Identifying a crystal with the required mean nearest-neighbour distance among crystals of four elements

Among 15 crystals of four elements, which one has a mean nearest-neighbour distance of 2.67 Å, to within 0.04 Å? Candidates are calculated one after the other with PBE in VASP. The table below gives the known mean atomic mass of every candidate.

| candidate | mean atomic mass (u) |
|---|---|
| Y2GaIn2As (Amm2) | 92 |
| GaSb3Te5Se (Pm) | 115 |
| CoNiSiGe (P2_1/m) | 55 |
| HfSnPb2O6 (R3m) | 81 |
| K2TaNbSe6 (Pmm2) | 83 |
| Hf4TiCrN6 (Cmmm) | 75 |
| Zr2NbMo2C5 (I4/mmm) | 53 |
| Al6Sb3As2P (Pm) | 59 |
| HfTiGe2O8 (I-4m2) | 42 |
| AlIn2Sb2P (Cm) | 89 |
| AlGaInAs3 (P3m1) | 73 |
| NaFe4BiO8 (R3m) | 42 |
| Cs4InTl3I8 (P-3m1) | 142 |
| AlIn4Sb2N3 (R3m) | 77 |
| RbKGeF6 (P3m1) | 35 |

Previous calculations on crystals of four elements show a tendency for the mean nearest-neighbour distance to be larger when the mean atomic mass is higher. This tendency informs the choice of the next candidate.

Y2GaIn2As is taken as the first candidate. The calculated mean nearest-neighbour distance is 2.97 Å. As the result is too high, a candidate with a lower mean atomic mass is taken next. For AlGaInAs3 (73 u), the calculation gives 2.52 Å. This is too low, so a crystal with a higher mean atomic mass is chosen next: K2TaNbSe6, with a mean atomic mass of 83 u. It gives 2.66 Å. This crystal is therefore the one sought, and the search ends after three runs.